Biaxial strain in the (110) plane required for a target volume per atom in AlGa6InSb8 (F-43m)

This section finds, by r2SCAN calculations in VASP 6.6.1, the biaxial strain in the (110) plane at which the volume per atom of AlGa6InSb8 (F-43m) comes within 0.1 Å³ of 30.1 Å³. Calculations are available only at 0, +1, +2 and +3 %.

The first run, at 0 %, gives 29.7 Å³. The result is too low. The next setting, +1 %, was taken on the side indicated by the fact that stretching a crystal usually gives it more volume. It gave 30.1 Å³. This satisfies the tolerance for the target value 30.1 Å³, and the search ends after two runs.